This section determines the biaxial strain in the (010) plane for which TiNi4W (C2/m) has a volume per atom of 12.636 Å³, with a tolerance of 0.020 Å³. The calculations were done with VASP at the PBE level. Calculations are available only at the following settings: -2, -1, 0, +1 and +2 %.

At −2 %, the calculated value is 12.277 Å³. The current result is too low. Since stretching a crystal usually gives it more volume, the next run uses 0 %, on the side this indicates. It gives 12.418 Å³.

A linear estimate from the last two points puts the target near +3.1 %. The run at +2 %, the closest available setting, gives 12.639 Å³. The deviation from the target is within the tolerance, which ends the search.